Which of 12 films with (11-20) faces that contain chlorine has an ionisation energy of 5.12 eV, within 0.05 eV? This is found by calculations with PBE in Quantum ESPRESSO 7.5, one candidate at a time. For each candidate, band gap has already been calculated. The results are given in the table.

```
candidate	crystal structure	film	band gap (eV)
CuCl(11-20)	wurtzite	7.7 Å	1.42
Tl3ICl2(11-20)	P-6m2	9.2 Å	2.60
Cd2AsCl(11-20)	P3m1	4.5 Å	1.75
GaAgSbCl(11-20)	R3m	8.7 Å	1.49
K2BrCl(11-20)	R-3m	4.6 Å	4.21
Mg2PCl(11-20)	P3m1	4.0 Å	1.83
Cs6IClO2(11-20)	P-6m2	16.2 Å	1.24
CsK3Cl4(11-20)	R-3m	6.9 Å	4.00
Sr2IBrCl2(11-20)	R3m	4.8 Å	4.09
Sr2ClF3(11-20)	R3m	6.3 Å	4.72
CsMgCl3(11-20)	P6_3/mmc	11.2 Å	4.57
Na3Ag2Cl5(11-20)	R-3m	6.1 Å	2.45
```

Earlier results for films with (11-20) faces that contain chlorine show that those with a larger band gap mostly have a higher ionisation energy. This is used to guide the choice.

First, Sr2IBrCl2(11-20) is calculated. The result is 6.35 eV.

Too high a value is found. Next comes Tl3ICl2(11-20), whose band gap is smaller, at 2.60 eV. The result is 5.31 eV.

From a straight line through the last two results, about 2.33 eV is expected for the band gap. Na3Ag2Cl5(11-20) is nearest among those left, with 2.45 eV. It gives 5.32 eV.

For Na3Ag2Cl5(11-20), the value moved the wrong way. The band gap is therefore not the only factor. The search goes on. Since the result is above the target, I chose a crystal with a smaller band gap, namely Mg2PCl(11-20) (1.83 eV), which gave 5.11 eV.

The crystal sought has therefore been found.